Out of 9 crystals that contain arsenic, we look for a crystal whose density comes to 8.08 g/cm³, allowing 0.20 g/cm³. Its density is computed candidate by candidate with PW91 in VASP.

The mean atomic mass is already known for every candidate, and the table below lists it.

| candidate | mean atomic mass (u) |
|---|---|
| GaInAs2 (P3m1) | 83.60 |
| AlB2As3 (I-4m2) | 45.56 |
| InAs (wurtzite) | 94.87 |
| NiPtAs4 (P2_1/c) | 92.24 |
| RuAs2 (Pnnm) | 83.64 |
| GaAs (wurtzite) | 72.32 |
| GaInAsP (R3m) | 72.61 |
| TaAs2 (C2/m) | 110.26 |
| Ni2As (P-62m) | 64.10 |

Since earlier results for crystals that contain arsenic show that a higher mean atomic mass mostly goes with a higher density, the mean atomic mass of each candidate serves as a guide in choosing which one to try.

The search begins with NiPtAs4, which yields 8.73 g/cm³. Being above the target, the result points toward a lower mean atomic mass, so we calculate GaInAs2 (83.60 u) and find 5.21 g/cm³. The result falls short of the target. We therefore choose RuAs2, with its higher mean atomic mass of 83.64 u, and the calculation gives 8.05 g/cm³. This crystal is therefore the one the search was looking for.